## Exercise: finding a target minimum direct gap among crystals that contain aluminium

We search 14 crystals that contain aluminium for a minimum direct gap of 3.020 eV, with a tolerance of 0.100 eV, calculating one candidate at a time with MS2 in VASP. Each crystal structure was first relaxed with PBEsol, and the calculations were then performed on the relaxed structures.

Each candidate is listed below together with its mean atomic mass, which is known in advance.

| candidate | structure | mean atomic mass (u) |
|---|---|---|
| AlGaIn6As8 | Pm | 87 |
| Al2AsP | P3m1 | 40 |
| AlInO3 | Cm | 38 |
| Al7InN8 | P4/mmm | 26 |
| AlGaInSb3 | Imm2 | 96 |
| AlHS2 | Pnma | 23 |
| KHf2AlO6 | P4/mmm | 52 |
| Al2InN3 | Cm | 35 |
| ScAl3B2N6 | P1 | 19 |
| AlInSbP | P3m1 | 74 |
| AlGaIn2N4 | P3m1 | 48 |
| GaAlN2 | P-4m2 | 31 |
| ScAlGa2O6 | R3 | 31 |
| Sr3NbAlO7 | I4mm | 41 |

Previous work on crystals that contain aluminium shows that a higher mean atomic mass mostly comes with a smaller minimum direct gap, which gives us a sensible order in which to try the candidates.

1. Our first candidate, AlGaIn6As8, gives 0.207 eV.
2. To bring the value up, we pick a crystal with a lower mean atomic mass: Sr3NbAlO7, at 41 u. This gives 0.820 eV.
3. The value lies below the target, and the next choice is therefore ScAl3B2N6, with a lower mean atomic mass of 19 u. Its result is 3.044 eV.

This is the crystal we were looking for, so the search stops here.